### Setting share of Cl replaced by Br for a target lattice parameter c in TiCl4 (P2/c)

This entry seeks the share of Cl replaced by Br at which TiCl4 (P2/c) has a lattice parameter c of 6.021 Å. A deviation of 0.010 Å is accepted. The runs use vdW-DF-cx in SIESTA 5.4.2. Only the settings 0, 37.5, 50, 75 and 100 % are available for runs.

At 75 % the result is 6.065 Å. The result is too high. A second point is needed to find the direction. At 50 % the value is 6.043 Å. A straight line through the two latest points reaches the target at roughly 25 %. The setting 37.5 % comes closest. The run there gives 5.984 Å. Between 37.5 % and 50 % there is no further setting. Their results enclose the target of 6.021 Å. Each misses the tolerance. The best available result is 6.043 Å, from 50 %. Interpolating linearly gives about 45 % for the target.

The table below lists all runs in the order in which they were made.

| share replaced (%) | c (Å) |
|---|---|
| 75 | 6.065 |
| 50 | 6.043 |
| 37.5 | 5.984 |